Which pressure gives SrZn2Sb2 (P-3m1) a density of 6.086 g/cm³, within 0.040 g/cm³? We find out by calculation with PET-MAD-S 1.6 in UPET. Runs are available only at 0, 2, 4, 6 and 8 GPa.

First run: at 0 GPa, the result is 5.645 g/cm³. So far the value is too low. We know that pressure raises the density. The search therefore moves to 2 GPa. The result is 5.879 g/cm³. A linear estimate from the last two runs points to about 3.8 GPa. The closest setting we can use is 4 GPa. The result there is 6.088 g/cm³. With 6.088 g/cm³ at 4 GPa, the target of 6.086 g/cm³ is met. The search ends after three runs.